## Y3Sc4InN8 (Pm): determination of the pressure that yields a target lattice parameter c

This section describes a search for the pressure that brings the lattice parameter c of Y3Sc4InN8 (Pm) to 10.9148 Å, with a tolerance of 0.0060 Å. All runs use PBE in VASP. Runs are possible at the following settings only: 0, 1.5, 3 and 6 GPa.

The initial setting is 0 GPa, for which the calculation gives 10.9579 Å. So far the result is too high. It is known that pressure usually shortens the lattice parameters. The search is therefore moved to 3 GPa, and 10.8971 Å is obtained. A linear estimate places the target at about 2.1 GPa. Since 1.5 GPa is the nearest setting available, the next run is made there, with a result of 10.9269 Å. The target of 10.9148 Å is bracketed by the results for 1.5 GPa and 3 GPa, two adjacent settings, and no further setting can be tried. Since neither result is within the tolerance, the search is ended without a match. The closest result, 10.9269 Å, belongs to 1.5 GPa. Interpolating linearly gives about 2.1 GPa for the target.

The table below lists each run described above, in the order of execution.

| pressure (GPa) | c (Å) |
|---|---|
| 0 | 10.9579 |
| 3 | 10.8971 |
| 1.5 | 10.9269 |